Using SIESTA 5.4.2 and LDA, we sought the strain along [0001] under uniaxial stress at which the mean nearest-neighbour distance of AlInO3 (R3m) comes to 1.923 Å, with a tolerance of 0.001 Å. The calculations are limited to -0.8, 0, +0.8 and +1.6 %.

Starting at -0.8 %, we obtain 1.919 Å. 0 % is run next, because the value is too low and stretching a crystal usually moves its atoms apart. It gives 1.923 Å. The target, 1.923 Å, is met within tolerance, and the search ends.